**Finding the thickness of a film with (110) faces that gives TaVC2 (P4/mmm) a chosen work function**

We want to find the thickness of a film with (110) faces at which TaVC2 (P4/mmm) has a work function of 3.86 eV, give or take 0.02 eV. To get there we run PBE calculations in GPAW. The settings we can run are 4.4, 6.5, 8.7 and 10.9 Å, and those are the only ones available to us.

We begin at 4.4 Å, which gives 3.56 eV. Starting at the edge of the available settings gave a value below what we want. Nothing lies past that edge, so the search can only continue inward, with 8.7 Å. That run gives 3.80 eV. We moved in the right direction but fell short. The next run is further on, at 10.9 Å, and gives 3.87 eV. This is close enough to 3.86 eV, and we can stop after three runs.